The question is which of 14 films that contain nickel has a density of states near the Fermi level of 0.52 states/eV per atom. A tolerance of 0.04 states/eV per atom is allowed. Each candidate is calculated one at a time with PBE in VASP 6.6.1.

From earlier calculations we have the following mean nearest-neighbour distances.

| candidate | crystal structure | film | mean nearest-neighbour distance (Å) |
|---|---|---|---|
| Ni3Pd2(001) | C2/m | 16.4 Å | 2.5093 |
| CoNi3Pt2(100) | C2/m | 6.4 Å | 2.5323 |
| In4Ni(110) | Ccce | 5.6 Å | 2.6223 |
| FeNi(100) | P4/nmm | 6.2 Å | 2.4132 |
| AlNiCu2(11-20) | P3m1 | 4.0 Å | 2.4310 |
| FeNi3Pt2(110) | – | 12 Å, Fe at the surface | 2.5448 |
| NiPt(11-20) | WC type | 6.8 Å | 2.5050 |
| NiPtSi(110) | I-4m2 | 3.9 Å | 2.3693 |
| ScNiSi(010) | Pnma | 6.0 Å | 2.4660 |
| Ni2PtSi6(11-20) | P-3m1 | 5.9 Å | 2.3359 |
| MnNi(110) | P4/mmm | 12.3 Å | 2.4873 |
| Ni4Pt3(100) | C2/m | 16.0 Å | 2.5290 |
| FeNi2(110) | I4/mmm | 3.6 Å | 2.4201 |
| Ta2Ni(101) | I4/mcm | 7.7 Å | 2.5353 |

We limit the rule to films that contain nickel. For these, earlier results show that a larger mean nearest-neighbour distance mostly means a higher density of states near the Fermi level. The next candidate is chosen accordingly.

We start with Ni4Pt3(100). The result is 1.61 states/eV per atom.

The value is too high. We choose Ni2PtSi6(11-20), whose mean nearest-neighbour distance is smaller, at 2.3359 Å. It returns 0.52 states/eV per atom.

That is the crystal we wanted. The search took two runs.